Search for ZrN (rock salt): at what share of N replaced by C is the mean nearest-neighbour distance equal to 2.335 Å, within 0.003 Å? Each run is a PET-OMAD-S calculation in UPET. Runs are available only at 0, 25, 50, 75 and 100 %.

First run: 50 %, giving 2.303 Å. That is too low. One run does not show which way to go. A second run is made at 100 %. It gives 2.334 Å. This meets the target of 2.335 Å. No further runs.